We wish to determine the biaxial strain in the (001) plane that brings the strain normal to the plane of CuAg4AuSn4 (Pm) to 1.6 %, to within 0.3 %. The calculations are made in MACE with MACE-MPA-0. It should be kept in mind that runs are possible at -2, -1, +1 and +2 % and at no other settings.

To begin with, we try +1 %, and the result is -1.4 %.
Our result is too low, and we use what is known to decide the next step. As a crystal that is stretched in a plane usually gets thinner across it, the appropriate setting is -1 %. With it we obtain 1.5 %.
This lies within the tolerance, and we stop the search at this point.